Searching crystals of three elements for a wanted value of Debye temperature

Out of 14 crystals of three elements, the aim was to find one with a Debye temperature of 468.6 K, allowing 20.0 K. Candidates were calculated one after another with MACE-MPA-0 in MACE.

From earlier calculations, the volume per atom was available for all candidates, as shown here.

```
candidate     structure  volume per atom (Å³)
LaInAu            P-62m                 26.02
In2SeS           P4/nmm                 24.57
Ti3VO8             C2/m                 10.64
ZrGeN2           P4/mmm                 12.26
LiCuH2             R-3m                  9.35
TaNb2C3            Immm                 11.35
ZrHf4N5            Immm                 11.77
AlMoN2             Pmma                  9.59
FeNi2Pd          I4/mmm                 12.42
Ti2NbN3            Immm                  9.98
MgHgS2              R3m                 25.15
TiNbC2            P-3m1                 11.29
TiOsTe     half-Heusler                 19.35
Ag3Pd3Sn2         P-6m2                 17.82
```

For crystals of three elements, earlier results indicated that a larger volume per atom mostly went with a lower Debye temperature. We used this to choose among the candidates. Starting with FeNi2Pd, we found a Debye temperature of 420.1 K. Since the value was below the target, the search moved to a smaller volume per atom with TiNbC2, at 11.29 Å³, which gave 648.7 K. Drawing a straight line through the last two results, we estimated that the target lay at a volume per atom of about 12.18 Å³. The closest remaining candidate was ZrGeN2 (12.26 Å³), which gave 398.3 K. The last value fell short of the target, so TaNb2C3, with its smaller volume per atom of 11.35 Å³, was calculated next, giving 654.0 K. Since the last result was too high, a candidate with a larger volume per atom was taken. For ZrHf4N5 (11.77 Å³), 469.0 K was obtained. The value was close enough to 468.6 K, and the search stopped with this crystal.